Searching crystals that contain hafnium for a target effective electron mass

This search looks for an effective electron mass of 0.495 mₑ, within 0.010 mₑ, among 9 crystals that contain hafnium. Each candidate is calculated in turn with PBE in VASP 6.6.1.

Previous calculations provide the band gap for all candidates. The table below collects them.

| candidate | structure | band gap (eV) |
|---|---|---|
| HfIn2GeO7 | Cm | 2.383 |
| Ba2Sr2Zr3HfO12 | P-1 | 3.479 |
| BaSr2Hf3O9 | Cmmm | 3.657 |
| ZrHf2Pb3O9 | Cmm2 | 2.245 |
| BaSrHfSnO6 | P4/n | 3.785 |
| HfGeSn2O8 | Imm2 | 1.464 |
| HfSi2PbO8 | I-4m2 | 1.121 |
| HfGeO4 | P6_3mc | 4.486 |
| Mg2HfTiO6 | Pmm2 | 2.771 |

The choice of candidates follows a trend in earlier results for crystals that contain hafnium. There, a larger band gap mostly comes with a larger effective electron mass.

We start with HfSi2PbO8, which gives 0.344 mₑ. The value lies below the target, so we move to a larger band gap. ZrHf2Pb3O9 has 2.245 eV and gives 0.335 mₑ. Contrary to the trend, ZrHf2Pb3O9 takes us further from the target. This shows that the band gap does not decide everything. We continue. Since the value is below the target, we try Ba2Sr2Zr3HfO12, with a larger band gap of 3.479 eV. This gives 0.600 mₑ. We draw a straight line through the last two results. It places the target near a band gap of 2.990 eV. The nearest remaining candidate, Mg2HfTiO6 at 2.771 eV, gives 0.498 mₑ. This crystal is therefore the one sought, and the search ends.